For B3P2N (Imm2), the biaxial strain in the (100) plane is sought at which the volume per atom equals 9.844 Å³ within a tolerance of 0.030 Å³. The calculations are done with PBEsol in ABINIT 10.8.3. The settings for which runs can be made are limited to 0, +1, +2 and +3 %. Values between or beyond these cannot be calculated.

The first run, at 0 %, gives 9.515 Å³. It is known that stretching a crystal usually gives it more volume. As the value so far is too low, the next setting lies on the side this indicates, and the run at +2 % gives 9.853 Å³. This is within the tolerance, and the search ends here. By interpolation between the runs, a value of exactly 9.844 Å³ corresponds to about +1.95 %.